Selecting from crystals of space group R3 by volume per atom

This search looks for a crystal with a volume per atom of 11.90 Å³, within 0.30 Å³, among 12 crystals of space group R3. The volume per atom is calculated with PBEsol in Quantum ESPRESSO 7.5, one candidate at a time. The mean atomic mass of every candidate is already known and is listed below.

| candidate | mean atomic mass (u) |
|---|---|
| Co3PdPt3 | 124.07 |
| InAu4Sb | 170.74 |
| Li2ZrTeO6 | 32.87 |
| KV2HO6 | 23.80 |
| Ru4GeSn3 | 104.13 |
| NbV3W2C3 | 72.16 |
| CdCo2SnO6 | 44.50 |
| NaLiVBiO6 | 38.58 |
| Al3Ga3WO12 | 35.05 |
| MgZnGeSnO6 | 37.70 |
| InAgAu4 | 168.43 |
| VCd2BO6 | 38.26 |

Earlier results cover crystals of space group R3. They show that a higher mean atomic mass mostly comes with a larger volume per atom. The workflow uses this to pick candidates. The search starts with VCd2BO6. The result is 11.19 Å³. The value is too low. CdCo2SnO6 is calculated next, because its mean atomic mass of 44.50 u is higher. The result is 10.46 Å³. The rule of thumb fails for CdCo2SnO6, whose result moved away from the target. This shows that the mean atomic mass does not explain everything. The search proceeds. Since the value is too low, the next crystal needs a higher mean atomic mass. Ru4GeSn3 has a mean atomic mass of 104.13 u. Its calculated value is 16.20 Å³. From the two latest results, a linear estimate puts the target at a mean atomic mass of 59.46 u. The next candidate is NbV3W2C3, whose mean atomic mass is 72.16 u. The calculation gives 11.71 Å³. This is the crystal the search was looking for. It was found after four runs.